**Finding the biaxial strain in the (0001) plane at which AlCu6Ir (R-3m) reaches a wanted density**

For AlCu6Ir (R-3m), we ask which biaxial strain in the (0001) plane gives a density of 10.891 g/cm³, with a tolerance of 0.020 g/cm³, and answer it with LDA runs in VASP 6.6.1. Runs can be performed at -3, -2, -1 and 0 %, but not at any intermediate setting.

At 0 %, the first result is 10.595 g/cm³. So far the value is too low. We know that stretching a crystal usually lowers its density, so the search continues with -2 % and obtains 10.840 g/cm³. Not far enough yet. Continuing to -3 % gives 10.958 g/cm³. We close the search with -2 % as the best setting, at 10.840 g/cm³, though it is outside the tolerance. The target of 10.891 g/cm³ lies between the results for the neighbours -3 % and -2 %, and a straight line between them meets it at about -2.4 %.